We set out to find which biaxial strain in the (0001) plane gives Bi2Te3 (R-3m) a minimum direct gap of 0.190 eV, within 0.004 eV, by calculating with PBE+D3 in ABINIT. The structures used here come from an earlier relaxation with PBE+D3(BJ), a different method from the one used for the values. The choice is limited, as the calculations can be carried out only at -0.5, 0, +0.5 and +1 %.

The first run, at 0 %, gives 0.241 eV.

The result lies above the target. To learn which way to move, we need a second point, so the next run is at −0.5 %. It comes out at 0.269 eV.

A straight line through the last two runs reaches the target at about +0.91 %. The nearest available setting is +1 %, which gives 0.189 eV.

The result is within the tolerance, so the search finishes after three runs.